### Adjusting strain along [110] under uniaxial stress to reach a target density in Hg2Pt (P4/mmm)

We want the strain along [110] under uniaxial stress at which Hg2Pt (P4/mmm) has a density of 15.12 g/cm³, to within 0.01 g/cm³. The runs below use PBEsol in VASP. Only the settings -3, -1.5, 0, +1.5 and +3 % can be used here, so any value in between has to be judged from these runs.

The first run, at 0 %, gives 15.06 g/cm³.
The current value is too low, and stretching a crystal usually lowers its density. This points to −1.5 % as the next setting. The run gives 15.09 g/cm³.
A straight line through the last two runs reaches the target at about −3.0 %. The nearest available setting is −3 %, which gives 15.12 g/cm³.
That meets the target within the tolerance, which ends the search after three runs.